### Searching among crystals that contain zinc for a given Debye temperature

One at a time, 14 crystals that contain zinc are calculated with Stillinger-Weber in LAMMPS until one has a Debye temperature of 266.4 K, within 5.0 K. The mean atomic mass of each candidate is already known:

| candidate | structure | mean atomic mass (u) |
|---|---|---|
| ZnHg4Te5 | Imm2 | 150.6 |
| Zn2HgSeS2 | Cm | 79.1 |
| Zn2Cd2HgTe5 | Cm | 119.4 |
| ZnCdHg4S6 | Cm | 97.7 |
| Zn2CdSe2S | Cm | 72.2 |
| HgZnTe2 | P-4m2 | 130.3 |
| Zn6TeSeS4 | P3m1 | 60.6 |
| ZnCd5Se4S2 | R3 | 84.0 |
| Zn2Cd2TeSeS2 | P-42_1m | 78.3 |
| ZnCd3HgSe5 | Cm | 99.8 |
| HgZnTe2 | P6_3mc | 130.3 |
| Zn5Cd2Te7 | R3m | 103.2 |
| Zn3Cd2Te3Se2 | Cm | 96.2 |
| ZnCd3Te4 | P3m1 | 114.1 |

Earlier results for crystals that contain zinc show that those with a higher mean atomic mass mostly have lower values of Debye temperature. This guides the choice. The search starts with Zn3Cd2Te3Se2: 232.1 K. Too low. Moving to a lower mean atomic mass, the next candidate is Zn2HgSeS2 (79.1 u), which yields 263.2 K. Being close enough to 266.4 K, this crystal ends the search.